For CaO (rock salt), we look for the thickness of a film with (001) faces at which the ionisation energy equals 3.91 eV to within 0.01 eV. Each run uses PBE in VASP 6.6.1. The setting can take the values 4.8, 9.7, 14.5 and 19.4 Å, and runs at intermediate settings are not possible.

The first run, at 19.4 Å, gives 4.07 eV. Run one was made at the edge of the available settings. Its value was too high, which leaves settings on one side only. Setting 14.5 Å comes next and gives 4.06 eV. The value moved toward the target without reaching it. At 4.8 Å, further on, the result is 3.91 eV. With this, the target is met and the search is complete.